The volume per atom of ZrHf2Se2S4 (P3m1) depends on the biaxial strain in the (0001) plane. We look for the setting that gives 23.059 Å³, within 0.030 Å³. Each run uses PET-MAD-S 1.6+D3(BJ) in UPET. We restrict the search to the settings we can compute, which are -1, -0.5, 0, +0.5 and +1 %.

The search starts at 0 %, with a result of 23.310 Å³. Our current result is too high. Because stretching a crystal usually gives it more volume, we choose -0.5 % next. That run gives 23.245 Å³.

The value moves toward the target but stops short. We push on to -1 %. This gives 23.066 Å³. We are within the tolerance now, and the search stops after three runs.